# Finding the strain along [111] under uniaxial stress at which FeCo (CsCl type) reaches a target uniaxial stress

The aim here is to find the strain along [111] under uniaxial stress at which the uniaxial stress of FeCo (CsCl type) equals 4.1 GPa to within 0.5 GPa. The calculations use PET-OMat-S as implemented in UPET. Calculations are available only at -2, -1, +1 and +2 %.

A first calculation at +1 % yields 2.9 GPa. So far the value is too low. It is known that more stretching needs more tensile stress. The next run accordingly used +2 % and obtained 5.5 GPa. The neighbouring settings +1 % and +2 % give results on either side of 4.1 GPa, both outside the tolerance. No setting in the search satisfies it. The best available is +1 %, with 2.9 GPa, while a linear estimate puts the target at about +1.5 %.